This section determines the strain along [0001] under uniaxial stress at which SrSb2O6 (P-31m) has a minimum direct gap of 4.83 eV, to within 0.01 eV, using HSE06@PBE calculations in GPAW. Before these calculations, I relaxed the crystal structures with PBEsol. I could run the calculations only at the following settings: -3, -2, -1 and 0 %.

I began at 0 %, which gave 4.92 eV. At the extreme setting used first, the result came out too high. This left settings on one side only, and the following run, at -2 %, gave 4.87 eV.

A straight line through the last two runs reaches the target at about -3.6 %. The nearest available setting is -3 %, and it gave 4.84 eV. Since this value lies within the tolerance, no further runs were needed, and the search took three runs in total.